This search runs through 11 crystals of space group I-4m2 that contain sulfur one at a time, calculating the formation energy with PBEsol in the unnamed plane-wave code, until one gives -0.7236 eV/atom within 0.0300 eV/atom.

Earlier calculations give the volume per atom of each candidate:

```
candidate	volume per atom (Å³)
Sc2SeS2	23.519
TaTeS	23.685
Al2CuAsS2	19.557
Cd5Se2S3	26.017
GeBiSbS4	23.317
MnZn2S3	19.319
Zn5Se2S3	20.427
Mg2Zn2CdS5	21.565
Hg5Se2S3	26.708
Zn3Be2SeS4	17.679
Zn2Cd3TeS4	23.968
```

The choice of the next candidate follows a trend from earlier results for crystals of space group I-4m2 that contain sulfur: where the volume per atom is larger, the formation energy is mostly higher as well.

The calculation for Cd5Se2S3 comes first and yields -0.6094 eV/atom. Above target, so the next candidate is Zn2Cd3TeS4, with a smaller volume per atom of 23.968 Å³. It gives -0.6130 eV/atom. Too high. A crystal with a smaller volume per atom is chosen, GeBiSbS4 (23.317 Å³), and gives -0.2344 eV/atom. Contrary to the rule of thumb, GeBiSbS4 lies further from the target. Factors other than the volume per atom play a part. The search goes on. Since the value is above the target, the search moves to a smaller volume per atom. MnZn2S3, at 19.319 Å³, yields -0.7285 eV/atom. This matches -0.7236 eV/atom within the tolerance. The search ends here.